## Locating a crystal with a given surface energy among films with (101) faces

Here, 9 films with (101) faces are candidates. One of them should have a surface energy of 0.57 J/m², within 0.04 J/m². The candidates are calculated one by one with SevenNet-0+D3(BJ), using SevenNet.

Values of mean nearest-neighbour distance from earlier calculations are available for all candidates. They are shown here.

```
candidate      crystal structure    film  mean nearest-neighbour distance (Å)
Bi2SeO2(101)              I4/mmm   7.5 Å                                 2.36
Li4WO4(101)                 I4/m   8.7 Å                                 1.89
MgZnO2(101)             I4_1/amd   7.7 Å                                 2.04
TiO2(101)               P4_2/mnm   9.9 Å                                 1.85
Ba3In2O6(101)             I4/mmm  12.3 Å                                 2.27
SnO2(101)                 rutile   8.0 Å                                 2.05
BeO(101)                P4_2/mnm  11.6 Å                                 1.57
ZrO2(101)               P4_2/nmc  14.7 Å                                 2.09
Ca4SiGe(101)              P4/mmm   8.2 Å                                 3.05
```

Earlier results are available for films with (101) faces. They show that those with a larger mean nearest-neighbour distance mostly have a lower surface energy, and the candidates are chosen accordingly. The first candidate is MgZnO2(101). Its surface energy comes out as 1.65 J/m². Too high a value is found. Next comes Ca4SiGe(101), whose mean nearest-neighbour distance is larger, at 3.05 Å. The result is 0.59 J/m². This crystal meets the requirement. The search is finished after two runs.